Suppose we need the volume per atom of MgTe (zinc blende) to be 29.43 Å³, to within 0.20 Å³. At which share of Mg replaced by Zn does that happen? Calculations with PBE in VASP can tell us. In this tutorial, the only settings we can run are 0, 25, 50, 75 and 100 %.

The first calculation, at 75 %, gives 30.74 Å³.

This value is above the target, and one point alone does not show the direction to move. A second run at 25 % gives 33.21 Å³.

Wrong direction this time, so we go to the other side, to 100 %. The result is 29.50 Å³.

Here the result matches the target of 29.43 Å³ within the tolerance, and the search ends.